### Candidates with a given mean nearest-neighbour distance from crystals that contain vanadium

Using AM05 in SIESTA, the mean nearest-neighbour distance is calculated candidate by candidate until one of the 15 crystals that contain vanadium comes within 0.0300 Å of 2.5931 Å. Already available for all candidates is the mean atomic mass, given in this table.

<table>
<tr><th>candidate</th><th>mean atomic mass (u)</th></tr>
<tr><td>VSn3O8 (Immm)</td><td>45</td></tr>
<tr><td>VPO3 (R3m)</td><td>26</td></tr>
<tr><td>ZrTi2V2N5 (Immm)</td><td>36</td></tr>
<tr><td>V5SiB2 (I4/mcm)</td><td>38</td></tr>
<tr><td>Ta2V2Si7Ge (Imm2)</td><td>61</td></tr>
<tr><td>VAlGe (Fdd2)</td><td>50</td></tr>
<tr><td>TiTa2NbV2C4 (Pm)</td><td>65</td></tr>
<tr><td>VN (WC type)</td><td>32</td></tr>
<tr><td>NbVN2 (P-6m2)</td><td>43</td></tr>
<tr><td>V2O5 (P-1)</td><td>26</td></tr>
<tr><td>HfTiVN3 (P3m1)</td><td>53</td></tr>
<tr><td>V2Ni (antifluorite)</td><td>54</td></tr>
<tr><td>TaVO4 (P-4m2)</td><td>49</td></tr>
<tr><td>VSnS4 (Cmmm)</td><td>50</td></tr>
<tr><td>MgV2O6 (C2/m)</td><td>25</td></tr>
</table>

For crystals that contain vanadium, earlier results suggest that the mean nearest-neighbour distance is mostly larger where the mean atomic mass is higher. Candidates are chosen with this in mind. For ZrTi2V2N5, the first candidate, the result is 2.0757 Å. With the result too low, Ta2V2Si7Ge follows, having a higher mean atomic mass of 61 u. It gives 2.6102 Å. With this result, the search has found its crystal.